Dependence of the in-plane stress of SrGaSiH (P3m1) on biaxial strain in the (0001) plane

The search determines the biaxial strain in the (0001) plane at which the in-plane stress of SrGaSiH (P3m1) reaches 1.50 GPa to within 0.30 GPa, using PBEsol calculations in GPAW. Results are available solely for -2, -1, +1 and +2 %.

The first run, at +2 %, gives 3.17 GPa. The value so far is too high. Since more stretching needs more tensile stress, the next run uses +1 %, which gives 1.67 GPa. The result matches the target of 1.50 GPa within the tolerance, so the search ends after two runs.